Locating a desired surface energy among films that contain platinum

To find which of 9 films that contain platinum has a surface energy of 2.209 J/m² within 0.030 J/m², I calculated the candidates one by one using LAMMPS at the EAM level.

The mean nearest-neighbour distance of each candidate is known from earlier calculations and is listed in the following table.

\begin{tabular}{lrrr}
\hline
candidate & crystal structure & film & mean nearest-neighbour distance (Å) \\
\hline
Co2CuPt(110) & Pmmm & 8.4 Å & 2.5226 \\
Fe2PdPt(110) & Pmmm & 8.7 Å & 2.5425 \\
PdPt2(110) & I4/mmm & 5.9 Å & 2.6800 \\
Cu3Pt2(10-11) & R-3m & 4.6 Å & 2.4831 \\
FeCo2Pt3(110) & P4/mmm & 7.5 Å & 2.5714 \\
Pd2Pt(0001) & P-3m1 & 20.2 Å & 2.7376 \\
FeNi2Pt(110) & Pmmm & 6.2 Å & 2.4759 \\
Pt3W(100) & I4/mmm & 7.8 Å & 2.7303 \\
Cu4Ag3Pt(11-20) & R3m & 4.1 Å & 2.5756 \\
\hline
\end{tabular}

Among films that contain platinum, a larger mean nearest-neighbour distance has mostly gone with a lower surface energy in earlier results. This guided the choice of candidates. A first calculation for Fe2PdPt(110) gave 2.001 J/m². This is too low, so I turned to a crystal with a smaller mean nearest-neighbour distance: Cu3Pt2(10-11), whose mean nearest-neighbour distance is 2.4831 Å. It gave 2.155 J/m². With the result too low, a smaller mean nearest-neighbour distance was called for, and FeNi2Pt(110) (2.4759 Å) came next, giving 2.192 J/m². This crystal is the one that was sought, and the search ended after three runs.